Selecting from crystals of 5 elements by elastic constant C12

Goal: among 12 crystals of 5 elements, find one with an elastic constant C12 of 124.5 GPa within 3.0 GPa. Each candidate is calculated in turn with MACE-MPA-0 using MACE 0.3.16.

From earlier calculations, each candidate has a known volume per atom:

```
candidate       structure  volume per atom (Å³)
LaNbAlPbO6          F-43m                 12.44
KLaTiRuO6          P4/mmm                 12.48
BaNaCePO6           F-43m                 12.97
ZrHfNbGeO8            I-4                 10.96
AlGaIn2Cd2O8          R3m                 13.00
MgCdGeSnO6             R3                 11.32
HfTa4NbC2N4          P3m1                 11.21
TiCoNiSnO6             R3                 11.10
BaCo2SbAsO8            R3                 14.90
Ba3Zn3As2TeO14       P321                 15.70
Al2B2AsPN2           P3m1                 12.17
HfSiGeSnO8          I-4m2                 11.42
```

Earlier results for crystals of 5 elements show that those with a larger volume per atom mostly have a lower elastic constant C12. This guides the choice. For Al2B2AsPN2, the first candidate, the elastic constant C12 is 86.7 GPa. Too low. Turning to a smaller volume per atom, the next candidate is TiCoNiSnO6 (11.10 Å³), which gives 140.0 GPa. From the last two results, a straight line points to a volume per atom near 11.41 Å³. Running HfSiGeSnO8, at 11.42 Å³, gives 75.0 GPa. Drawing a straight line through the last two points suggests a volume per atom of roughly 11.18 Å³, so HfTa4NbC2N4 (11.21 Å³) is next. It gives 240.3 GPa. That is too high, so a crystal with a larger volume per atom is next: MgCdGeSnO6, whose volume per atom is 11.32 Å³. It gives 125.9 GPa. The search ends here, after five runs: this crystal meets the target, 124.5 GPa.